### Dependence of the volume per atom of Sc6InN7 (Immm) on pressure

At which pressure does Sc6InN7 (Immm) attain a volume per atom of 11.49 Å³, to within 0.03 Å³? This was determined from MACE-MPA-0 calculations performed with MACE. Calculations are available only at the following settings: 0, 3, 6, 9 and 12 GPa.

The first run, at 0 GPa, gives 11.68 Å³.

Because pressure lowers the volume per atom, a value that is too high indicates on which side the target lies. The next run was therefore made at 6 GPa and yielded 11.34 Å³.

The straight line through the last two points meets the target at roughly 3.4 GPa. We therefore ran 3 GPa, the nearest available setting, and obtained 11.50 Å³.

This agrees with the target of 11.49 Å³ within the tolerance, and the search ends after three runs.

The table below summarizes all runs described above, in chronological order.

| pressure (GPa) | volume per atom (Å³) |
|---|---|
| 0 | 11.68 |
| 6 | 11.34 |
| 3 | 11.50 |